Which pressure gives HfTiO4 (P2_1/m) a volume per atom of 10.84 Å³ within 0.02 Å³? Runs with PBE in VASP answer this. Calculations can be run at 0, 1.5, 3 and 6 GPa and at no other settings.

Run 1 at 0 GPa: 10.97 Å³.

3 GPa comes next, because the value is too high and pressure lowers the volume per atom. It yields 10.75 Å³.

A straight line through the last two results points to about 1.8 GPa. The nearest setting, 1.5 GPa, gives 10.85 Å³.

The search is complete after three runs, as this result lies within tolerance.